This search looks among 10 crystals of three elements for a minimum direct gap of 7.529 eV within 0.100 eV. Candidates are taken one by one, and each is calculated with PBE0 in VASP 6.6.1. The crystal structures used here had been relaxed beforehand with PBE+D3(BJ). Each candidate is listed with its mean atomic mass, which is known beforehand.

| candidate | structure | mean atomic mass (u) |
|---|---|---|
| LiHO | R3m | 8.0 |
| HfTiI8 | P2 | 124.2 |
| Pt3Se4S2 | C2/m | 107.2 |
| HfPtS4 | P2/m | 83.6 |
| NiPS3 | C2/m | 37.2 |
| Ga3InTe4 | P3m1 | 104.3 |
| LiScBr4 | Cmmm | 61.9 |
| Ge2CO2 | I-4m2 | 37.9 |
| WSeS | P-3m1 | 98.3 |
| ScAuI4 | C2/m | 124.9 |

Among crystals of three elements, a higher mean atomic mass has mostly gone with a smaller minimum direct gap in earlier results. This guides which candidate to try next.

We start with Ge2CO2, which gives 3.546 eV. The value is too low. LiHO, whose mean atomic mass is lower at 8.0 u, comes next and gives 7.511 eV. This crystal therefore meets the target of 7.529 eV, and the search is complete.